Exercise: find the share of Se replaced by Te for which the lattice parameter a of Zn2CdSe3 (P3m1) equals 4.2708 Å to within 0.0200 Å. We use PBE, as implemented in VASP 6.6.1. Only the settings 0, 33.3, 66.7 and 100 % are available for the calculations.

Step 1: run at 100 %. The value is 4.4659 Å. The first setting lies at the end of the range. Its value is too high. So the search continues on the one side that is left, with 33.3 %. This gives 4.2729 Å. The value matches the target within the tolerance. The search is complete after two runs.